The task is to find a mean nearest-neighbour distance of 2.66 Å, within 0.04 Å, among 14 crystals that contain titanium. Candidates are calculated one at a time using r2SCAN in VASP. The mean atomic masses of the candidates, known in advance, are:

```
candidate              mean atomic mass (u)
TiPtSn (half-Heusler)                   121
NaTiO2 (R-3m)                            26
Hf2TiVO8 (Pmm2)                          49
TiVCN (P4/mmm)                           31
TiCuRuW (P4mm)                           99
Ti4TaW3C4 (Cm)                           81
Hf3Ti2WN6 (C2/m)                         75
Ti6InSn (Pm-3)                           65
Zr3Ti2N5 (C2/m)                          44
TiNb (P-3m1)                             70
HfTi5Ga4 (P4/m)                          70
HfTi2TaO8 (C2/m)                         49
Ti3Bi (P6_3/mmc)                         88
Hf3Ti2MoN6 (C2/m)                        68
```

In earlier results for crystals that contain titanium, the mean atomic mass and the mean nearest-neighbour distance mostly rose together, with a higher mean atomic mass matching a larger mean nearest-neighbour distance. This informs which candidate comes next.

The calculation for TiVCN, the first candidate, yields a mean nearest-neighbour distance of 2.09 Å.

The result falls short of the target. We move to a higher mean atomic mass and take Hf3Ti2WN6 (75 u), which yields 2.17 Å.

This is too low, so the next candidate has a higher mean atomic mass: TiPtSn, with 121 u. It gives 2.68 Å.

This is within the tolerance, so this crystal is the one sought.